# Which of the crystals of two elements had the wanted density

To find which of 15 crystals of two elements reached a density of 4.0 g/cm³, within 0.3 g/cm³, candidates were calculated singly with optB88-vdW in CP2K 2026.2. Before the search, the mean atomic mass was on hand for all candidates:

```
candidate    structure  mean atomic mass (u)
LuBi         rock salt                   192
WGe2            I4/mmm                   110
MoSi2           I4/mmm                    51
Zr5Se4            I4/m                    86
NbZn2      cubic Laves                    75
KBr          rock salt                    60
ZnSe         rock salt                    72
SiGe          wurtzite                    50
Ti3Mo2            R-3m                    67
SnO2            rutile                    50
TiZn         CsCl type                    57
CeO2          fluorite                    57
AlRu         CsCl type                    64
HfTe2        CdI2 type                   145
YAl2       cubic Laves                    48
```

The choice of candidates drew on a pattern seen earlier in crystals of two elements: where the mean atomic mass was higher, the density was mostly higher as well.

The search began with WGe2, which gave 11.5 g/cm³. Since the value was above the target, YAl2 was tried next, with a lower mean atomic mass of 48 u. The result was 3.9 g/cm³. This crystal met the target, and the search ended there.